The task is to find, among 12 crystals of space group P2_1, a crystal with a formation energy of -0.65 eV/atom, within 0.09 eV/atom. Each candidate is calculated in turn with PBEsol in CP2K. Earlier work has given us the mean nearest-neighbour distance for all candidates, shown in the following table.

| candidate | mean nearest-neighbour distance (Å) |
|---|---|
| ZrNbNO3 | 2.0188 |
| CoPdSi2 | 2.3835 |
| NiRuSi2 | 2.3740 |
| PtRuSiGe | 2.3690 |
| MnPtSiGe | 2.4020 |
| CoNiSi2 | 2.3270 |
| TiNbNO3 | 1.9579 |
| NiRuGe2 | 2.4441 |
| CoReSi2 | 2.3274 |
| TiGeN2O | 1.8173 |
| Ba2SiGeO6 | 1.8793 |
| HfNbNO3 | 2.0094 |

Among crystals of space group P2_1, a larger mean nearest-neighbour distance has mostly gone with a higher formation energy in earlier results, which helps us decide what to try. The search begins with MnPtSiGe, which gives -0.31 eV/atom. That is too high, so the next candidate should have a smaller mean nearest-neighbour distance: CoReSi2, with 2.3274 Å. It gives -0.43 eV/atom. Since the result is above the target, we pick a crystal with a smaller mean nearest-neighbour distance, namely CoNiSi2 (2.3270 Å). It gives -0.57 eV/atom. That lies close enough to -0.65 eV/atom, so this is the crystal the search was meant to find.